Here the question is at what strain along [010] under uniaxial stress the density of CoNi2RuGe4 (Pm) comes to 8.815 g/cm³ within 0.006 g/cm³, and it is answered by PBEsol calculations run in VASP 6.6.1. At -2.4, -1.2, 0, +1.2 and +2.4 %, and at no other setting, runs could be performed.

The first run, at 0 %, gives 8.803 g/cm³. It is known that stretching a crystal usually lowers its density. With the current value too low, −1.2 % is chosen next and yields 8.834 g/cm³. Although 8.815 g/cm³ falls between the results for the neighbouring settings −1.2 % and 0 %, neither comes within the tolerance. Of the two, 0 % is closer, giving 8.803 g/cm³. Interpolating linearly between them places the target at about −0.5 %.